## Finding a crystal of the required electron affinity among films with (11-20) faces

Aim: find among 9 films with (11-20) faces one whose electron affinity is 3.20 eV, within 0.03 eV. Candidates are run one by one with PBEsol in GPAW 26.7.0. For each candidate, the band gap from previous calculations is listed below.

| candidate | crystal structure | film | band gap (eV) |
|---|---|---|---|
| MgCdSeS(11-20) | P3m1 | 4.2 Å | 2.76 |
| Cd2SnTeSe2(11-20) | P3m1 | 4.2 Å | 1.92 |
| CdSnAs2(11-20) | R-3m | 4.0 Å | 1.12 |
| LuF3(11-20) | P-3m1 | 5.8 Å | 5.83 |
| CdO(11-20) | wurtzite | 7.3 Å | 0.71 |
| Ge2TeS(11-20) | R3m | 4.0 Å | 0.88 |
| Cd2PI(11-20) | R3m | 6.5 Å | 1.60 |
| Ga2AsN(11-20) | P3m1 | 3.6 Å | 2.05 |
| KBiS2(11-20) | – | 10 Å, K at the surface | 1.16 |

Previous results suggest that, for films with (11-20) faces, the electron affinity is mostly smaller where the band gap is larger. Candidates are picked with this in mind.

A first run on Ge2TeS(11-20) returns an electron affinity of 4.01 eV.

That is too high, so a crystal with a larger band gap is next: Ga2AsN(11-20), whose band gap is 2.05 eV. It gives 3.19 eV.

That matches the target of 3.20 eV. Search closed after two runs.